The question is at which strain along [0001] under uniaxial stress the minimum direct gap of MgCd5Te3Se3 (P3m1) reaches 0.360 eV, within 0.005 eV. Calculations with vdW-DF2 in SIESTA answer it. Before these calculations, all structures had been relaxed with PBEsol. Runs are available only at -1, -0.5, 0, +0.5 and +1 %.

The first run, at 0 %, gives 0.336 eV. The value is below the target. The direction is not yet known. A second run at -1 % gives 0.385 eV. A linear estimate from the last two runs puts the target near -0.49 %. The closest setting is -0.5 %, which gives 0.362 eV. The target of 0.360 eV is reached within the tolerance. The search ends here after three runs.

Below is a table of all runs from this description, listed in order of execution.

```json
[
  {"strain (%)": 0, "minimum direct gap (eV)": 0.336},
  {"strain (%)": -1, "minimum direct gap (eV)": 0.385},
  {"strain (%)": -0.5, "minimum direct gap (eV)": 0.362}
]
```